This search covers 9 crystals of space group Cm that contain nitrogen. The aim is a mean nearest-neighbour distance of 1.57 Å, within 0.03 Å, calculated with PET-MAD-S 1.6+D3(BJ) in UPET, one crystal after another. For guidance we list the known mean atomic mass of each candidate:

| candidate | mean atomic mass (u) |
|---|---|
| GaB2AsN2 | 32 |
| YScN2 | 40 |
| BaSrHN | 60 |
| Sc2GaIn3N6 | 49 |
| InB7N8 | 19 |
| GaB3AsN3 | 27 |
| Sc3AlIn2N6 | 40 |
| AsPN2Cl4 | 34 |
| Al5GaN6 | 24 |

Earlier results for crystals of space group Cm that contain nitrogen show that those with a higher mean atomic mass mostly have a larger mean nearest-neighbour distance. This guides the choice of candidates.

We start with GaB2AsN2 and get 1.71 Å. Too high. We pick GaB3AsN3 with a lower mean atomic mass of 27 u and obtain 1.56 Å. This crystal fits 1.57 Å, so the search closes after two runs.